At which biaxial strain in the (0001) plane does the maximum zone-centre phonon frequency without LO shift of Hg2SeS (P3m1) come to 233 cm⁻¹, within 1 cm⁻¹? We answer this with calculations using PBE in VASP. The setup permits runs at -3, -2, -1 and 0 %. No intermediate or further settings enter the calculation.

The first run, at 0 %, gives 224 cm⁻¹. The value from the first run is too low. That run used an extreme setting, so the search moves to the one side left open and tries -2 %. The result is 233 cm⁻¹. This lies within the tolerance, and the search ends after two runs.